We want the biaxial strain in the (001) plane at which CsPbCl3 (cubic perovskite) has a minimum direct gap of 2.413 eV, within 0.008 eV. To find it, runs are made with r2SCAN in GPAW. The choice of settings is limited to -1, -0.5, 0, +0.5 and +1 %, and no further values can be calculated.

The search starts at 0 %. The result there is 2.375 eV.

This is below the target. With only one result, the direction is not yet known, so a second run at +1 % is needed. It yields 2.415 eV.

That is close enough to the target to count, and the search ends here.

Between the runs, the value should equal 2.413 eV exactly at about +0.950 %, by interpolation.